### Finding the shear strain between [1-100] and [11-20] at which Zr2SN2 (P6_3/mmc) reaches a target mean nearest-neighbour distance

Question: at which shear strain between [1-100] and [11-20] does the mean nearest-neighbour distance of Zr2SN2 (P6_3/mmc) reach 2.2362 Å, within 0.0004 Å? Calculations with LDA in CP2K answer it. Runs are possible only at 0, +0.75, +1.5 and +2.25 %.

The first run, at 0 %, gives 2.2393 Å. The opening run takes an extreme setting. Its value comes out too high, so only the settings on one side stay in play. Next is +1.5 %, which gives 2.2333 Å. A straight line through the last two runs reaches the target near +0.77 %. The nearest available setting is +0.75 %, which gives 2.2363 Å. This meets the target of 2.2362 Å within the tolerance, and the search stops.